## Adjustment of pressure to obtain a given lattice parameter c in Hf3TiB4 (Cmmm)

The search described here concerns the pressure at which the lattice parameter c of Hf3TiB4 (Cmmm) attains 3.317 Å, allowing a deviation of 0.003 Å. It relies on calculations with PBEsol, run in GPAW 26.7.0. Only the settings 0, 3, 6, 9 and 12 GPa are accessible to calculation.

The first run, at 0 GPa, gives 3.352 Å.

It is known that pressure usually shortens the lattice parameters. As the value at this stage is too high, the search proceeds to 3 GPa, which gives 3.334 Å.

The last two runs, joined by a straight line, indicate the target at roughly 5.8 GPa. The closest setting that can be used is 6 GPa, where the result is 3.318 Å.

The target is thereby reached within the tolerance, and the search closes after three runs.